The task is to find, among 10 crystals with the cubic perovskite structure that contain oxygen, a crystal whose maximum lasting d-shell moment is 3.7 μB, allowing a deviation of 0.1 μB. We calculate the candidates one after another with PBEsol+DMFT in w2dynamics. These calculations start from crystal structures that had been relaxed with r2SCAN. DMFT describes the paramagnet at 600 K.

Before we begin, it is helpful to see the maximum instantaneous d-shell moment of each candidate. The values in the table come from earlier calculations.

| candidate | max. instantaneous moment of a d shell (μB) |
|---|---|
| NbPbO3 | 1.49 |
| BaMoO3 | 1.81 |
| BaVO3 | 1.60 |
| LaCuO3 | 0.94 |
| NiBiO3 | 1.32 |
| LuCuO3 | 0.95 |
| SrFeO3 | 3.87 |
| BaRuO3 | 1.80 |
| SrRuO3 | 1.78 |
| YCuO3 | 0.95 |

To choose among the candidates, we can draw on earlier results for crystals with the cubic perovskite structure that contain oxygen. In these, crystals with a larger maximum instantaneous d-shell moment mostly have a larger maximum lasting d-shell moment.

Our starting candidate is NiBiO3, whose maximum lasting d-shell moment is found to be 0.5 μB.

The result falls short of the target. Following the rule of thumb, we move to a larger maximum instantaneous d-shell moment and calculate BaMoO3, whose maximum instantaneous d-shell moment is 1.81 μB. The result is 0.6 μB.

We are below the target, so we look for a larger maximum instantaneous d-shell moment. The choice falls on SrFeO3, with 3.87 μB, which gives 3.7 μB.

Its value matches the target of 3.7 μB within the tolerance, so this crystal is the one we sought.